We looked for a crystal among 11 crystals of four elements whose effective electron mass is 0.591 mₑ, within 0.020 mₑ, calculating one candidate at a time using PBE in VASP 6.6.1.

The band gap of each candidate is known from earlier calculations and listed below.

```
candidate    structure  band gap (eV)
Zn5PbSe3S3        P3m1            0.8
Zn6Al3GaO12         Pm            1.4
NaSc2AuO4         C2/m            2.4
K2Na3Ag3Se4         Cm            0.9
Na2Li4CdCl8     I4/mmm            4.2
Zn3HgSeS3         P3m1            0.7
SrLi3InTe4       P-43m            1.0
RbTlBi2O4           C2            2.0
AlAuAsCl           R3m            0.9
MgZn3Te2S2        P3m1            0.5
Mg3Cd4Te6Se        R3m            0.7
```

For crystals of four elements, previous calculations suggest a simple rule: where the band gap is larger, the effective electron mass is mostly larger. The next candidate is picked accordingly.

The first candidate is K2Na3Ag3Se4, whose effective electron mass comes out at 0.252 mₑ. The result lies below the target. We therefore moved to a larger band gap and tried NaSc2AuO4 (2.4 eV), which gives 0.709 mₑ. Drawing a straight line through the two most recent results gives a band gap of roughly 2.0 eV. Among those left, RbTlBi2O4 (2.0 eV) is nearest, and its result is 0.603 mₑ. This crystal is the one we were looking for, so the search stops here.